Problem: at which share of Si replaced by Sn does the volume per atom of Si3N4 (P6_3/m) reach 15.2 Å³, within 0.3 Å³? I answer this with PBEsol calculations in VASP 6.6.1. Runs are only possible at 0, 16.7, 50, 83.3 and 100 %.

A first run at 50 % yields 13.2 Å³.
This is too low, and one run does not tell me which way to go, so I try 16.7 %. It gives 11.3 Å³.
A linear estimate from the last two runs puts the target at about 85 %. I use the nearest setting, 83.3 %, and obtain 15.2 Å³.
This is within the tolerance, so the search ends here after three runs.